The biaxial strain in the (001) plane is varied until the calculated density of BaCaW2O8 (I-4) comes within 0.01 g/cm³ of 6.43 g/cm³. All runs use PET-OMAD-S in UPET 0.3.1. Results may be obtained at -1.5, -1, -0.5 and 0 %, but not at intermediate or other settings.

The initial run is made at 0 % and gives 6.33 g/cm³.

At this stage the result was too low. It is known that stretching a crystal usually lowers its density. Accordingly, the search moved to -1 %, where the calculated value was 6.40 g/cm³.

Drawing a straight line through the two latest results gives about -1.43 % for the target. The run is made at -1.5 %, the nearest available setting, and yields 6.43 g/cm³.

This result lies within the tolerance, and the search ended.